Among 12 films that contain scandium, one with a band gap of 0.552 eV, within 0.090 eV, is sought. The band gap is calculated for one candidate at a time at the r2SCAN level with the unnamed code.

Values of the mean nearest-neighbour distance from earlier calculations are given below for all candidates.

```
candidate          crystal structure                    film  mean nearest-neighbour distance (Å)
Sc2Ta2GaAs(110)                 F222                   4.5 Å                               2.7041
Sr2ScBiO6(11-20)                 R-3                   8.7 Å                               2.1059
ScNb2VB4(010)                   Amm2                   8.3 Å                               2.0417
ScAlIn2N4(010)                    Cm                   8.5 Å                               1.9684
ScHfTaO6(100)                 P4_2nm                   4.8 Å                               1.9124
Sc3Ga2In5N10(010)                  –  8 Å, Ga at the surface                               2.1530
YScInN3(11-20)                  P3m1                   8.4 Å                               2.1905
MgSc2N(11-20)               P6_3/mmc                   6.4 Å                               2.3230
Sc2TeS2(010)                    Immm                  12.6 Å                               2.5863
Sc2InN3(010)                    Immm                   6.9 Å                               2.2302
Sc2GeTe3Se(010)                 Imm2                  11.6 Å                               2.6967
ScAlGaN3(11-20)                 P3m1                   9.7 Å                               1.9047
```

Among films that contain scandium, a smaller band gap has mostly been found together with a larger mean nearest-neighbour distance in earlier work. The selection is guided accordingly. The search begins with ScHfTaO6(100), for which a band gap of 4.506 eV is calculated. Since this result is too high, a crystal with a larger mean nearest-neighbour distance is selected next: Sc2Ta2GaAs(110), with 2.7041 Å, which gives 0.000 eV. Linear estimation based on the last two results indicates a mean nearest-neighbour distance of roughly 2.6071 Å. The candidate nearest to this, Sc2TeS2(010) at 2.5863 Å, results in 1.393 eV. A linear estimate from the last two results puts the target near a mean nearest-neighbour distance of 2.6574 Å. The nearest remaining candidate, Sc2GeTe3Se(010), with 2.6967 Å, yields 0.559 eV. This crystal is therefore the one sought, and the search was ended after four runs.